Among 10 crystals of three elements, I looked for one with a minimum direct gap of 4.1 eV, within 0.2 eV. I calculated the minimum direct gap with WC in SIESTA, one candidate at a time. Before these calculations, the crystal structures were relaxed with HSE06. I already had the mean atomic mass of each candidate. The list follows.

| candidate | mean atomic mass (u) |
|---|---|
| TaNO (P2_1/c) | 70 |
| LaLuSe3 (Pnma) | 110 |
| LaLuO3 (Pnma) | 72 |
| CdSiP2 (I-42d) | 51 |
| CaTiO3 (I4/mcm) | 27 |
| Mg2PN3 (Cmc2_1) | 20 |
| Ag2SO3 (P2_1/c) | 49 |
| Pb7Se2S5 (C2/m) | 126 |
| MgCN2 (P6_3/mmc) | 16 |
| GaAgTe2 (I-42d) | 108 |

Earlier results show that, among crystals of three elements, a higher mean atomic mass mostly goes with a smaller minimum direct gap. This guided which candidate I tried next.

1. For the first candidate, Ag2SO3, I obtained 2.5 eV.
2. To bring the value up, I turned to a crystal with a lower mean atomic mass. That was MgCN2, at 16 u, which gave 4.1 eV.

Since this result is within the tolerance, I stopped here. This is the crystal the search was for.